### Finding the thickness of a film with (311) faces that gives Ir (fcc) a chosen surface energy

At what thickness of a film with (311) faces does the surface energy of Ir (fcc) reach 2.96 J/m², to within 0.01 J/m²? We answer this with calculations using r2SCAN in VASP 6.6.1. Calculations are possible at 3.5, 6.9, 10.4 and 13.9 Å, but not at any setting in between.

The first calculation is made at 10.4 Å and gives 3.10 J/m². The value is too high. A second run, at 13.9 Å, is needed to see which direction helps, and it gives 3.12 J/m². That moved the value away from the target. We therefore try the other side, at 6.9 Å, and obtain 3.08 J/m². That moved the value the right way, though not far enough. Going further, to 3.5 Å, gives 2.97 J/m². As this falls within the tolerance, we stop the search, having made four runs in total.